Which of these 12 crystals of space group P4/mmm has an elastic constant C44 of 65 GPa, within 4 GPa? I calculated the elastic constant C44 one candidate at a time with PET-MAD-S 1.6 in UPET 0.3.1.

Here is the volume per atom for each candidate, taken from earlier calculations.

| candidate | volume per atom (Å³) |
|---|---|
| TiTa2Nb2Ru5 | 15.608 |
| VZn2Al | 13.693 |
| Y2Sc5AlN8 | 11.900 |
| HgSnTeS | 27.020 |
| NbZn | 15.848 |
| Ti2TaMo3 | 16.240 |
| Zr3HfN4 | 12.033 |
| Zr2TiIn | 21.359 |
| ZnSnTeSe | 25.460 |
| K2PdF4 | 18.088 |
| HgSnPb2Te4 | 33.008 |
| ZrHfSi2 | 19.124 |

Past results on crystals of space group P4/mmm point one way. A larger volume per atom usually comes with a lower elastic constant C44, and that helps decide what to try. Zr2TiIn goes first and comes out at 57 GPa. That's too low, so next is a crystal with a smaller volume per atom: K2PdF4, at 18.088 Å³. It gives 12 GPa. With K2PdF4, the result moved off target despite its volume per atom. The search goes on. To bring the result up, Y2Sc5AlN8 is calculated next, with a smaller volume per atom of 11.900 Å³. It gives 145 GPa. A straight line through the last two results puts the target at a volume per atom of about 15.622 Å³. Among the remaining candidates, TiTa2Nb2Ru5 comes nearest, at 15.608 Å³. It gives 66 GPa. That is the one. Finished after four runs.